To find which of 13 gold-doped crystals has a change in volume per atom of 0.7 %, within 0.1 %, we run r2SCAN calculations in the unnamed code on one candidate at a time.

From earlier calculations we already know the distance to the site's neighbours for each candidate:

```
candidate   crystal structure                      defect  mean distance to neighbours (Å)
Cu2ZnSnS4               I-42m  Au-doped, cell of 40 atoms                            2.588
ScAl                CsCl type  Au-doped, cell of 32 atoms                            2.915
Pb7Se2S5                  P-1  Au-doped, cell of 28 atoms                            2.978
ThNi2             cubic Laves  Au-doped, cell of 24 atoms                            2.649
Cs3K2AgSb2               R-3m  Au-doped, cell of 32 atoms                            2.681
ZnCu2GeTe4                I-4  Au-doped, cell of 40 atoms                            2.689
Al2CoCu                  Cmmm  Au-doped, cell of 36 atoms                            2.541
GeTe                      R3m  Au-doped, cell of 32 atoms                            3.191
Ti2Pd                  I4/mmm  Au-doped, cell of 27 atoms                            2.759
Sb                       R-3m  Au-doped, cell of 32 atoms                            2.982
Ti2AlPt2P                 R3m  Au-doped, cell of 24 atoms                            2.633
Si                    diamond  Au-doped, cell of 54 atoms                            2.411
ZrAg                   P4/nmm  Au-doped, cell of 32 atoms                            3.128
```

In earlier results for gold-doped crystals, the change in volume per atom mostly falls as the distance to the site's neighbours rises, so a larger distance to the site's neighbours points to a smaller change in volume per atom. This guides our choice.

We start with Au-doped Al2CoCu. Its change in volume per atom comes out as 1.7 %.

The result is above the target, so we move to a larger distance to the site's neighbours. The crystal Au-doped Ti2Pd, at 2.759 Å, gives 0.7 %.

So this is the crystal we wanted, found after two runs.